Using PW91 in ABINIT, we looked for the biaxial strain in the (001) plane at which the volume per atom of Al4AsP3 (Amm2) equals 21.47 Å³ to within 0.04 Å³. The settings open to us are -3.6, -2.4, -1.2 and 0 %, and no runs are possible in between.

Starting from -3.6 %, the result is 20.62 Å³. Our current value is too low. Physics points the way here: stretching a crystal usually gives it more volume. Following that, we moved to -2.4 % and obtained 20.91 Å³. A linear estimate based on the last two runs suggests about -0.1 %, so the next run is at 0 %, which comes out at 21.46 Å³. That is close enough to the target of 21.47 Å³, and no further runs are needed.